This search looks among 9 crystals that contain sulfur for one with a band gap of 2.136 eV, within 0.060 eV. Candidates are calculated one by one with PBE0 in the unnamed plane-wave code. All structures come from an earlier relaxation with PBEsol.

For each candidate, the known mean atomic mass is shown in the table.

\begin{tabular}{lrr}
\hline
candidate & structure & mean atomic mass (u) \\
\hline
ScAgS2 & R3m & 54 \\
ZnS & R3m & 49 \\
Mg2SeS & R-3m & 40 \\
ZnCd2HgS4 & Cm & 77 \\
NaY2CuS4 & Cmcm & 49 \\
InS & Pnnm & 73 \\
ZnS & NiAs type & 49 \\
TiZnCu2S4 & Pmn2\_1 & 46 \\
AgSbS2 & R3m & 73 \\
\hline
\end{tabular}

We choose candidates using a trend in earlier results for crystals that contain sulfur. In these, the band gap is mostly smaller when the mean atomic mass is higher.

1. First, Mg2SeS is calculated. The result is 3.625 eV.
2. The value exceeds the target. InS, whose mean atomic mass is higher at 73 u, is calculated next. It gives 2.191 eV.

This is the crystal we were looking for. No more candidates are needed.